### Choosing the pressure that gives AlCo (CsCl type) a target Drude plasma energy

We want the pressure that brings the Drude plasma energy of AlCo (CsCl type) to 3.907 eV, with a tolerance of 0.008 eV. To find it, we run calculations with r2SCAN in the unnamed plane-wave code at several settings. The available settings are limited to 0, 5, 10 and 15 GPa.

The first run, at 0 GPa, gives 3.801 eV. We began at one end of the range and got a value below the target. The search can only continue in one direction now. Trying 10 GPa gives 3.889 eV. That step helped but fell short. Going on to 15 GPa gives 3.931 eV. The target of 3.907 eV lies between the results for 10 GPa and 15 GPa, which are neighbours among the available settings, but neither result is within the tolerance. The closest is 10 GPa, with 3.889 eV. A straight line between the two results would reach the target at about 12.1 GPa.